This search looked among 8 films with (11-20) faces that contain scandium for one with a density of states near the Fermi level of 1.993 states/eV per atom, within 0.040 states/eV per atom, calculating one candidate after another with PBEsol in GPAW. Each candidate's mean nearest-neighbour distance, known from previous calculations, is shown in the table below.

<table>
<tr><th>candidate</th><th>crystal structure</th><th>film</th><th>mean nearest-neighbour distance (Å)</th></tr>
<tr><td>ScTaC2(11-20)</td><td>R-3m</td><td>9.5 Å</td><td>2.132</td></tr>
<tr><td>Sc3Hf2B5C5(11-20)</td><td>–</td><td>7 Å, Hf at the surface</td><td>1.899</td></tr>
<tr><td>Y5Sc2B14(11-20)</td><td>–</td><td>12 Å, Sc at the surface</td><td>2.046</td></tr>
<tr><td>ScAl2P3(11-20)</td><td>P-6m2</td><td>7.2 Å</td><td>2.420</td></tr>
<tr><td>Y2Sc3B5C5(11-20)</td><td>–</td><td>7 Å, Y at the surface</td><td>1.887</td></tr>
<tr><td>Sc2Al3B10(11-20)</td><td>–</td><td>8 Å, Sc at the surface</td><td>1.899</td></tr>
<tr><td>ScHfSi(11-20)</td><td>P6_3/mmc</td><td>4.7 Å</td><td>2.828</td></tr>
<tr><td>Li3Sc2(11-20)</td><td>–</td><td>8 Å, Sc at the surface</td><td>2.984</td></tr>
</table>

For films with (11-20) faces that contain scandium, a larger mean nearest-neighbour distance had mostly gone with a higher density of states near the Fermi level in earlier results, and this was used to decide which candidate to try. For ScHfSi(11-20), the first candidate, the density of states near the Fermi level came out as 1.240 states/eV per atom. This was too low, so a crystal with a larger mean nearest-neighbour distance came next: Li3Sc2(11-20), whose mean nearest-neighbour distance was 2.984 Å. It gave 1.988 states/eV per atom. This was the crystal that was sought, and the search stopped after two runs.